Question: which biaxial strain in its plane gives WSe2 (single layer) an electron affinity of 4.055 eV, within 0.030 eV? It is answered by runs with rSCAN in GPAW 26.7.0. At settings other than 0, +1, +2 and +4 %, no runs are possible.

A first calculation at 0 % yields 3.727 eV. Result of the first run: too low, at an extreme setting. That leaves the settings on one side only. Next: +1 %, which gives 3.900 eV.

Drawing a straight line through the last two results puts the target at about +1.9 %, so +2 % is run next and gives 4.064 eV. Since this lies within the tolerance of the target value, no further runs are needed.